Among 13 crystals of space group R-3m, the task is to find one with a Fermi velocity of 3.9 ×10⁵ m/s, within 0.2 ×10⁵ m/s. Candidates were run with PW91 in VASP 6.6.1, one by one. The crystal structures were relaxed beforehand with PBE, a different method from the one used for the values here. For each candidate the mean atomic mass is already known. It is listed here.

<table>
<tr><th>candidate</th><th>mean atomic mass (u)</th></tr>
<tr><td>CoIr</td><td>125.6</td></tr>
<tr><td>Cd2TeSe</td><td>107.8</td></tr>
<tr><td>GaInBi2</td><td>150.6</td></tr>
<tr><td>HfNbC2</td><td>73.9</td></tr>
<tr><td>CuPt</td><td>129.3</td></tr>
<tr><td>Zn2TeSe</td><td>84.3</td></tr>
<tr><td>TiMoC2</td><td>42.0</td></tr>
<tr><td>Hg2TeSe</td><td>151.9</td></tr>
<tr><td>TiVC2</td><td>30.7</td></tr>
<tr><td>Ti2C</td><td>35.9</td></tr>
<tr><td>NbVC2</td><td>42.0</td></tr>
<tr><td>AgAu</td><td>152.4</td></tr>
<tr><td>TaNbC2</td><td>74.5</td></tr>
</table>

Within crystals of space group R-3m, the mean atomic mass and the Fermi velocity have mostly risen together in earlier results: a higher mean atomic mass, a higher Fermi velocity. That helps decide where to look.

The search begins with Hg2TeSe, which gives 6.1 ×10⁵ m/s. Too high, so we looked for a lower mean atomic mass. The choice is Cd2TeSe, whose mean atomic mass is 107.8 u, and the result is 4.4 ×10⁵ m/s. The last two results, joined by a straight line, suggest a mean atomic mass of about 94.8 u. The nearest candidate still available is Zn2TeSe at 84.3 u. It gives 5.9 ×10⁵ m/s. Here Zn2TeSe moved the result away from the target, against expectation from the rule of thumb. The mean atomic mass alone does not settle it, and we go on. Since the value is too high, the next candidate should have a lower mean atomic mass. That is TiMoC2, at 42.0 u, and it yields 5.1 ×10⁵ m/s. Since the value is too high, the next candidate should have a lower mean atomic mass. That is TiVC2, at 30.7 u, and it yields 4.0 ×10⁵ m/s. This crystal meets the target of 3.9 ×10⁵ m/s and is the one we wanted. The search took five runs.